Calculations with PBE, carried out in GPAW 26.7.0, are used to find the strain along [001] under uniaxial stress that brings the volume per atom of AlInP2 (P-4m2) to 23.193 Å³, within 0.010 Å³. Runs exist for -3, -2, -1 and 0 % only.

At 0 %, the starting point, the result is 23.422 Å³. Given that stretching a crystal usually gives it more volume, and that the present result is too high, the search continues with -2 %. The value there is 23.268 Å³. Drawing a straight line through the two latest results puts the target near -3.0 %. At -3 %, the nearest setting, the result is 23.193 Å³. Here the result is close enough to 23.193 Å³ to fall within the tolerance, which ends the search.